We want the density of ReMo3Se3S5 (P3m1) to come to 6.40 g/cm³, within 0.01 g/cm³, and ask which strain along [11-20] under uniaxial stress achieves this. The answer comes from rev-vdW-DF2 calculations in Quantum ESPRESSO 7.5. We can carry out runs at -1.2, 0, +1.2 and +2.4 % and at no other settings.

Our first calculation is made at 0 %. It gives 6.45 g/cm³. So far the value is too high. Physics gives a clear hint here: stretching a crystal usually lowers its density. Following that hint, we move to +2.4 % and obtain 6.37 g/cm³. By a straight-line estimate from the two latest runs, we need about +1.5 %. The closest setting is +1.2 %, which gives 6.41 g/cm³. That is close enough to the target of 6.40 g/cm³, so we stop.